Setting the band gap of YTlSeO (Pmm2) by biaxial strain in the (010) plane

Target: a band gap of 0.761 eV, within 0.010 eV, for YTlSeO (Pmm2). Setting varied: biaxial strain in the (010) plane. Method: r2SCAN in VASP. The geometries used here were relaxed with PBE in an earlier step. Calculations are available only at -0.8, 0, +0.8 and +1.6 %.

Starting at +0.8 %, the value is 0.838 eV.

The value lies above the target. With one point the direction is unknown, so a second run follows at +1.6 %, giving 0.895 eV.

Drawing a straight line through the last two points puts the target near -0.28 %. At 0 %, the nearest available setting, the value is 0.782 eV.

The direction was right, the step too small. At -0.8 %, further along, the value is 0.722 eV.

The settings -0.8 % and 0 % are neighbours, and the target of 0.761 eV falls between their results. Neither is within tolerance. The best available is 0 %, with 0.782 eV. Interpolation between the two suggests about -0.28 %.